### Finding the right biaxial strain in the (0001) plane for the in-plane stress of SiSn7 (P3m1)

You wanted to know what biaxial strain in the (0001) plane brings the in-plane stress of SiSn7 (P3m1) to 1.356 GPa, give or take 0.200 GPa. I ran r2SCAN calculations in VASP to find out. The calculations can only be run at -1.5, -0.75, +0.75 and +1.5 %.

At +0.75 %, the starting point, the result was 0.778 GPa. So far the value had come out too low. As more stretching needs more tensile stress, the sensible next step was +1.5 %, and that run gave 1.435 GPa. That falls within the tolerance, so no further runs were needed. Exactly 1.356 GPa would, by interpolation between the runs, correspond to about +1.410 %.